Question: which share of Co replaced by Ir brings the longitudinal speed of sound of CoSn (P6/mmm) to 5.040 km/s, within 0.030 km/s? Method: HSE06 in the unnamed code. No setting other than 0, 33.3, 66.7 and 100 % is open for a run.

Starting at 66.7 % gives a value of 4.877 km/s. The value is below the target. A second run at 100 % is needed to find the direction. It gives 4.778 km/s. The last two points, joined by a straight line, meet the target at about 12 %. The closest setting on offer is 0 %. There the value is 5.421 km/s. The target is bracketed by 0 % and 66.7 %. A run at 33.3 %, inside that range, gives 5.056 km/s. The result meets the target within the tolerance. No further runs are needed. The setting for exactly 5.040 km/s is about 36.3 %, by interpolation between runs.